Among 16 point defects in crystals that contain oxygen, we look for one with a change in volume per atom of 1.187 %, within 0.200 %, calculating the change in volume per atom with PBEsol in the unnamed plane-wave code for one candidate at a time.

Each candidate's distance to the site's neighbours is already available from earlier calculations, and we list these values here.

\begin{tabular}{lrrr}
\hline
candidate & crystal structure & defect & mean distance to neighbours (Å) \\
\hline
Y2O3 & P-3m1 & Ba-doped, cell of 45 atoms & 2.6014 \\
Th2SiGeO8 & I-4m2 & Al-doped, cell of 48 atoms & 1.7687 \\
MgZnSi2O6 & R3 & 25\% V & 1.9072 \\
Sr2VReO6 & Fm-3m & 16.7\% N & 1.8535 \\
Mg2ZnO3 & P-3m1 & Bi-doped, cell of 48 atoms & 2.3038 \\
Lu3GaO6 & R-3 & Cd-doped, cell of 40 atoms & 2.1941 \\
YAlGaInO6 & R3 & Sn-doped, cell of 40 atoms & 2.2407 \\
SiGeO4 & P2\_1 & P-doped, cell of 24 atoms & 2.2457 \\
ZnNi3O4 & R-3m & Ga-doped, cell of 32 atoms & 2.0160 \\
Ba2TiRuO6 & Fm-3m & Zr-doped, cell of 40 atoms & 2.0508 \\
ZnAl2O4 & spinel & Ag-doped, cell of 56 atoms & 2.0883 \\
BiVO4 & I4\_1/a & 3.12\% S & 2.2985 \\
SiSn6O8 & F-43m & Li-doped, cell of 30 atoms & 1.8721 \\
BaNiO2 & Cmcm & 6.25\% Al & 1.8538 \\
SiO2 & C2 & 5\% Sb & 1.9707 \\
In2O3 & R3m & Pb-doped, cell of 35 atoms & 2.1401 \\
\hline
\end{tabular}

We are guided by earlier results for point defects in crystals that contain oxygen, in which a larger distance to the site's neighbours mostly came with a larger change in volume per atom. We begin with Li-doped SiSn6O8, whose change in volume per atom comes out at -3.791 %. The value lies below the target, so we move to Bi-doped Mg2ZnO3, whose larger distance to the site's neighbours of 2.3038 Å should help. It gives 4.926 %. The last two results, joined by a straight line, suggest a distance to the site's neighbours of about 2.1186 Å. Among the remaining crystals, Pb-doped In2O3 with 2.1401 Å is closest. Its result is 1.425 %. A linear estimate from the two latest results points to a distance to the site's neighbours around 2.1290 Å, and Ag-doped ZnAl2O4 (2.0883 Å) is the nearest candidate still left. It gives 1.349 %. The result falls within the tolerance, so this is the crystal the search was after.